Finding the biaxial strain in the (110) plane at which Al4NiCu3 (P4/mmm) reaches a wanted density

For Al4NiCu3 (P4/mmm), we ask which biaxial strain in the (110) plane gives a density of 5.904 g/cm³, with a tolerance of 0.010 g/cm³, and answer it with PBEsol runs in VASP 6.6.1. Runs can be performed at -1.5, -0.75, 0, +0.75 and +1.5 %, but not at any intermediate setting.

Our first run is at -0.75 % and gives 5.957 g/cm³. Because stretching a crystal usually lowers its density, a value that is too high points toward +0.75 %. That run gives 5.845 g/cm³.

A linear estimate from the last two results points to about -0.04 %, so we run at 0 % and obtain 5.899 g/cm³. That result meets the target of 5.904 g/cm³ within the tolerance, and we stop after three runs.